This part asks at which strain along [0001] under uniaxial stress the maximum zone-centre phonon frequency without LO shift of AlN (wurtzite) comes to 750.13 cm⁻¹, with a tolerance of 1.00 cm⁻¹. To answer this, calculations were run with r2SCAN in VASP. No settings other than -1.6, -0.8, 0, +0.8 and +1.6 % can be used in the calculations.

At 0 %, the first calculation gives 744.72 cm⁻¹.
The result lies below the target, but with only one run it is not clear which way to move. A second run at +1.6 % gives 732.65 cm⁻¹.
Following a straight line through the last two points, the target should be reached at about -0.72 %. At -0.8 %, the closest setting available, the result is 750.58 cm⁻¹.
Since this lies within the tolerance, no further runs are needed.

The table below lists all the runs described above, in the order in which they were made.

```
strain (%)  max. phonon at Γ, no LO shift (cm⁻¹)
0                                         744.72
1.6                                       732.65
-0.8                                      750.58
```